We seek, among 8 crystals that contain silicon, a crystal with a density of states near the Fermi level of 0.240 states/eV per atom. A deviation of 0.008 states/eV per atom is accepted. Each candidate is calculated separately with rev-vdW-DF2, using Quantum ESPRESSO.

Earlier calculations give the mean nearest-neighbour distance for every candidate. The following table lists them.

| candidate | mean nearest-neighbour distance (Å) |
|---|---|
| Si4Ge4PbC (R3m) | 2.309 |
| Si3Sn2Pb2C3 (R3m) | 2.274 |
| TiSiC2 (P-6m2) | 1.917 |
| SiC (WC type) | 2.099 |
| SiTe3S (Cm) | 2.609 |
| CdSiO2 (P-6m2) | 1.884 |
| SiGe2C (P-6m2) | 2.130 |
| Si4GeC3 (P3m1) | 1.957 |

Earlier results suggest a rule that holds for crystals that contain silicon. Where the mean nearest-neighbour distance is larger, the density of states near the Fermi level is mostly higher as well. We follow this rule in choosing candidates. A first calculation, for SiTe3S, gives a density of states near the Fermi level of 0.308 states/eV per atom. The value is too high. A smaller mean nearest-neighbour distance is called for, so Si4Ge4PbC comes next (2.309 Å). The result is 0.237 states/eV per atom. The result matches the target of 0.240 states/eV per atom. This crystal is the one sought.